A target ionisation energy among films that contain germanium

This search asks which of 11 films that contain germanium reaches an ionisation energy of 8.006 eV, within 0.100 eV. We use PBEsol in VASP and calculate one candidate at a time. Earlier calculations already give the mean nearest-neighbour distance of each candidate, as listed in the following table.

| candidate | crystal structure | film | mean nearest-neighbour distance (Å) |
|---|---|---|---|
| TiGeO4(100) | I-4m2 | 3.7 Å | 1.83 |
| SiGeO4(010) | Pc | 14.1 Å | 1.65 |
| ZrGeO4(001) | I4_1/a | 5.3 Å | 1.83 |
| Si4GeC3(010) | Cm | 6.4 Å | 1.89 |
| TiGe2O6(001) | C2 | 5.8 Å | 1.72 |
| MgGeO3(001) | C2/m | 6.2 Å | 1.88 |
| CdGeN2(11-20) | P3m1 | 9.9 Å | 1.91 |
| Ge3Cl(111) | – | 10 Å, H-capped, Cl at the surface | 2.30 |
| Ge2TeS(11-20) | R3m | 6.0 Å | 2.48 |
| GeS(11-20) | R3m | 9.4 Å | 2.38 |
| PbGeO3(001) | C2/m | 6.7 Å | 1.95 |

To choose among the candidates, we relied on a trend seen in earlier results for films that contain germanium: a larger mean nearest-neighbour distance mostly goes with a lower ionisation energy. First we calculate ZrGeO4(001), which gives 7.408 eV. The result is below the target. Following the rule of thumb, we turn to a smaller mean nearest-neighbour distance and try TiGe2O6(001) (1.72 Å), which gives 7.278 eV. With TiGe2O6(001), the value went the wrong way, contrary to what the rule of thumb suggests. Evidently the mean nearest-neighbour distance alone does not decide the outcome. We carry on. We need to bring the value up, so the next crystal should have a smaller mean nearest-neighbour distance. We pick SiGeO4(010) (1.65 Å) and get 7.972 eV. So this is the crystal that was sought, and the search ends at this point.